Here we ask which of 13 crystals that contain lithium comes within 0.080 eV/atom of a formation energy of -2.098 eV/atom. Calculations with MACE-MPA-0 in MACE are run for one candidate after another.

The table below gives the mean nearest-neighbour distance for each candidate, taken from earlier calculations.

```
candidate,structure,mean nearest-neighbour distance (Å)
Li2SnN2,P-3m1,2.1244
LiY3Te2S3,P-62m,2.5572
LiTaO3,Pnma,1.9601
Li2BrCl,P4/mmm,2.6732
LiCl,rock salt,2.5918
LiSc2Pt,Heusler,2.8675
Na3LiBr4,P-43m,2.7023
LiAgBrCl,P4/mmm,2.8050
Li7AgO4,P-43m,2.0594
LiBiO3,C2/c,2.1054
LiLu4AlS8,F-43m,2.4665
Li2TiO3,C2/c,2.0023
LiInTe2,I-42d,2.7710
```

Among crystals that contain lithium, a larger mean nearest-neighbour distance usually goes with a higher formation energy, according to earlier results. This helps us decide which candidate to try next.

We begin with LiBiO3, which gives -1.336 eV/atom. The value lies above the target, so we turn to Li2TiO3, whose mean nearest-neighbour distance of 2.0023 Å is smaller. It comes out at -2.757 eV/atom. From a straight line through the previous two results, the target should sit at a mean nearest-neighbour distance near 2.0501 Å. The best match left is Li7AgO4, whose mean nearest-neighbour distance is 2.0594 Å, and it gives -1.595 eV/atom. Here the search stops. If we follow the rule that guided it and take the results so far into account, the wanted crystal should have a mean nearest-neighbour distance no lower than 2.0023 Å and no higher than 2.0594 Å. No untried candidate lies in that interval. Our closest result was for Li7AgO4, which gave -1.595 eV/atom.